Screening crystals of space group R3 by elastic constant C33

There are 11 crystals of space group R3 to choose from, and the one wanted has an elastic constant C33 of 291 GPa, to within 10 GPa. Its elastic constant C33 is found by calculations with MACE-MPA-0+D3(BJ) in MACE, done for one candidate after another.

The table below lists the mean nearest-neighbour distance of each candidate, taken from earlier calculations.

\begin{tabular}{lr}
\hline
candidate & mean nearest-neighbour distance (Å) \\
\hline
Mg2GeSnO6 & 1.96 \\
Li2TaSbO6 & 1.99 \\
LaGaIn2O6 & 2.08 \\
MgZnSn2O6 & 2.05 \\
RbLiNb2O6 & 2.01 \\
YAl3O6 & 1.91 \\
HfCdCl6 & 2.48 \\
La2TiBiO6 & 2.11 \\
YGaIn2O6 & 2.07 \\
GaBi3O6 & 2.13 \\
ScGaIn2O6 & 2.05 \\
\hline
\end{tabular}

Earlier results for crystals of space group R3 show that those with a larger mean nearest-neighbour distance mostly have a lower value of the elastic constant C33. This was used to guide the choice of candidates.

The first candidate is HfCdCl6, and its elastic constant C33 comes out as 18 GPa.

The result lies below the target, so LaGaIn2O6 is tried next, as its mean nearest-neighbour distance is smaller (2.08 Å). It gives 172 GPa.

This is too low, so the next candidate has a smaller mean nearest-neighbour distance: YAl3O6, with 1.91 Å. It gives 305 GPa.

A straight line through the two latest results points to a mean nearest-neighbour distance near 1.93 Å. The remaining candidate closest to this is Mg2GeSnO6 (1.96 Å). The calculation yields 294 GPa.

Since this lies within the tolerance, this crystal is the one being searched for.